Which share of Ge replaced by Si puts the lattice parameter a of LiFe6Ge4 (R-3m) at 4.98 Å, within 0.01 Å? Calculations with PET-OMat-S in UPET settle it. Runs are only available at 0, 25, 50, 75 and 100 %.

Starting at 100 %: 4.87 Å.

Since the starting run used an extreme setting and fell short, everything left lies on one side of it. 75 % is next and gives 4.90 Å.

A linear estimate from the last two runs points to about 8 %, so I ran the nearest setting, 0 %: 5.03 Å.

The last two runs, joined by a straight line, put the target near 29 %. The closest available, 25 %, gives 4.98 Å.

That is close enough, so the search stops after four runs.